## PdSi (Pnma): lattice parameter c controlled by share of Si replaced by Ga

We look for the share of Si replaced by Ga that brings the lattice parameter c of PdSi (Pnma) to 6.22 Å, within 0.01 Å, using PBE calculations in VASP 6.6.1. Runs are possible only at the following settings: 0, 6.25, 12.5 and 25 %.

The search starts at 25 %, which gives 6.31 Å.

An extreme setting was tried first, and its value is too high. The search therefore moves to the remaining side, starting with 12.5 %, which yields 6.27 Å.

Not far enough yet. At 6.25 %, further in the same direction, the result is 6.22 Å.

This matches the target of 6.22 Å within the tolerance, so the search ends after three runs.

Every run made so far is collected below, earliest first.

| share replaced (%) | c (Å) |
|---|---|
| 25 | 6.31 |
| 12.5 | 6.27 |
| 6.25 | 6.22 |